### Finding the biaxial strain in the (0001) plane that gives Lu4Ti3O12 (R-3) the wanted volume per atom

We want to know at what biaxial strain in the (0001) plane the volume per atom of Lu4Ti3O12 (R-3) comes to 11.129 Å³, give or take 0.010 Å³. To find out, we run r2SCAN in VASP 6.6.1. The settings we are able to run are -3, -2, -1 and 0 %, and no others.

The first run, at -3 %, gives 10.876 Å³. A value that is too low has to be corrected, and because stretching a crystal usually gives it more volume, the correction means going to -1 %. That run gives 11.051 Å³. Fitting a straight line to the last two points gives about -0.1 %. The closest setting we can use is 0 %, with a result of 11.133 Å³. This is within the tolerance of the target, so the search stops here.

All runs from this page are collected below, in the order in which they were done.

| strain (%) | volume per atom (Å³) |
|---|---|
| -3 | 10.876 |
| -1 | 11.051 |
| 0 | 11.133 |